## Screening of crystals that contain aluminium for a chosen estimated Vickers hardness

This search covers 14 crystals that contain aluminium. It looks for an estimated Vickers hardness of 5.01 GPa, within 0.10 GPa. Each run is a SevenNet-0 calculation in SevenNet for a single candidate. The formation energy of each candidate is known from earlier calculations. The values are listed below.

\begin{tabular}{lrr}
\hline
candidate & structure & formation energy (eV/atom) \\
\hline
AlGa2SbAs2 & Imm2 & -0.30 \\
AlGa5Sb5P & Cm & -0.17 \\
Al7Sb2As2P3 & R3m & -0.43 \\
Al4GaB3Sb8 & Cm & 0.17 \\
AlGa7SbP7 & Cm & -0.39 \\
Al6SbAsP4 & Cm & -0.52 \\
Al2B3Sb5 & Imm2 & 0.25 \\
Al4SbAs2P & P3m1 & -0.42 \\
AlGaIn3P5 & Imm2 & -0.33 \\
Al6SbAs4P & Cm & -0.45 \\
Al3In3SbAs4P & Cm & -0.33 \\
Al6P5N & C222 & -0.67 \\
Al2Ga3InP6 & P3m1 & -0.45 \\
Al3In3Sb2As3P & P31m & -0.28 \\
\hline
\end{tabular}

For crystals that contain aluminium, earlier results link the formation energy to the estimated Vickers hardness. A higher formation energy mostly means a lower estimated Vickers hardness. Candidates are chosen accordingly.

Run 1: Al7Sb2As2P3. Result: 3.85 GPa.

Too low. The next pick is Al6P5N, whose formation energy is lower, at -0.67 eV/atom. It gives 5.43 GPa.

A linear estimate from the last two results gives a formation energy of about -0.61 eV/atom. The closest remaining candidate is Al6SbAsP4, with -0.52 eV/atom. Its result is 5.05 GPa.

This crystal matches the target of 5.01 GPa. The search is complete after three runs.